## Finding the biaxial strain in the (0001) plane that gives GaBP2 (R3m) a chosen volume per atom

For GaBP2 (R3m), we search for the biaxial strain in the (0001) plane that gives a volume per atom of 15.48 Å³, within 0.05 Å³, using PBE+D4 as implemented in CP2K 2026.2. We compute this quantity only at -2, -1, 0, +1 and +2 %.

At 0 %, the calculation yields 15.61 Å³. So far the value is too high. The known trend that stretching a crystal usually gives it more volume points toward -1 %, and the run there produces 15.34 Å³. The search ends without a match. Setting 0 % gives the closest result, 15.61 Å³, while the target of 15.48 Å³ falls between the values for -1 % and 0 %. Interpolating linearly, we estimate that the target corresponds to about -0.5 %.